The lattice thermal conductivity at 300 K of MoS2 (P6_3/mmc) depends on the strain along [1-100] under uniaxial stress, and r2SCAN+D3(BJ) runs in VASP 6.6.1 are used to find where it reaches 66 W/(m K), within 1 W/(m K). Calculations can be performed at -3, -2, -1 and 0 % only.

A first calculation at −3 % gives 70 W/(m K).
With the first run at an end of the range and its value too high, only one direction is left to explore. The workflow continues with −2 %: 69 W/(m K).
The result moved toward the target but fell short, so the next run is at −1 %, further on. It gives 68 W/(m K).
The last step went the right way but not far enough. The next run goes further, to 0 %, and gives 65 W/(m K).
This value is close enough to the target, and the search stops here.